# Picking a crystal from crystals of space group P6_3mc by its electronic permittivity

We search 10 crystals of space group P6_3mc for an electronic permittivity of 2.7, within 0.3, running r2SCAN in the unnamed code for one candidate at a time. The candidates and their band gap, as found in earlier calculations, are these:

| candidate | band gap (eV) |
|---|---|
| YGaCO | 1.946 |
| ZnS | 2.721 |
| MgS | 4.141 |
| NaSnP | 0.876 |
| HfGeO4 | 5.190 |
| HfSiC2 | 1.360 |
| CuSeCN | 2.165 |
| YInCO | 1.445 |
| TiGeO4 | 4.852 |
| YAlCO | 1.675 |

The choice is guided by earlier results for crystals of space group P6_3mc, where a larger band gap mostly went along with a lower electronic permittivity. First up is NaSnP, which gives 9.0. That result is too high, so a crystal with a larger band gap comes next: MgS, whose band gap is 4.141 eV. It gives 3.8. The linear estimate from the last two results points to a band gap near 4.832 eV. The nearest remaining crystal is TiGeO4 (4.852 eV), which gives 2.5. The value is within the tolerance, so the search ends with this crystal after three runs.